### Determination of the biaxial strain in the (001) plane at which Hf2TaNbC4 (C2/m) attains a target density

We searched for the biaxial strain in the (001) plane that brought the density of Hf2TaNbC4 (C2/m) to 12.2 g/cm³, within 0.1 g/cm³, using MACE-MPA-0 calculations performed with MACE 0.3.16. The grid of settings comprised -3, -1.5, 0, +1.5 and +3 % only.

The first run, at 0 %, gave 11.9 g/cm³. Because stretching a crystal usually lowers its density, and the result up to that point was too low, -3 % was chosen next. It gave 12.4 g/cm³. The straight line through the previous two runs crossed the target at about -1.8 %. At -1.5 %, the setting nearest to this, the value was 12.2 g/cm³. The value was within the tolerance, and the search was complete after three runs.